In this section, the strain along [0001] under uniaxial stress was sought at which the minimum direct gap of Si3Ge (P3m1) reached 0.59 eV to within 0.01 eV. The runs were made with PBEsol in FLEUR. The crystal structures had been relaxed beforehand with r2SCAN. Calculations could be performed at -1.5, -1, -0.5 and 0 %, and at these settings alone.

The search began at 0 %, where the value came out at 0.63 eV. The first run used the extreme setting at one end of the available range, and its value was already too high. Only settings on one side of it could therefore bring the value down, and the next run used -0.5 %, which gave 0.59 eV. This result met the target of 0.59 eV within the tolerance, which ended the search after two runs.